Using MACE-MPA-0+D3(BJ) in MACE 0.3.16, I searched for the strain along [11-20] under uniaxial stress that brings the volume per atom of Ga2TeSe (P3m1) to 26.83 Å³, within 0.02 Å³. The settings are limited to -1.6, -0.8, 0, +0.8 and +1.6 %, so any run has to use one of them.

The first run, at 0 %, gave 26.87 Å³.

At this point the result was too high. It is known that stretching a crystal usually gives it more volume, and that told me which side to search on. The next setting was -0.8 %, with a result of 26.76 Å³.

No setting met the tolerance. The target of 26.83 Å³ lies between the results for -0.8 % and 0 %, which are neighbouring settings, but neither result is close enough. The closer of the two is 0 %, at 26.87 Å³. A straight line between the two results reaches the target at about -0.29 %.